The task is to find the biaxial strain in its plane that brings the ionisation energy of Ge2SeS (single layer) to 4.83 eV within 0.03 eV. I use PBE in GPAW for each run. Only the following settings can be computed: 0, +1.2, +2.4 and +4.8 %.

Starting at 0 %, I get 4.70 eV.

Starting from the extreme setting gave a value that is too low, so I move inward to +1.2 %. The result is 4.84 eV.

That is within tolerance: +1.2 % gives 4.84 eV. I made two runs to get here.

For exactly 4.83 eV, interpolation between my runs gives about +1.11 %.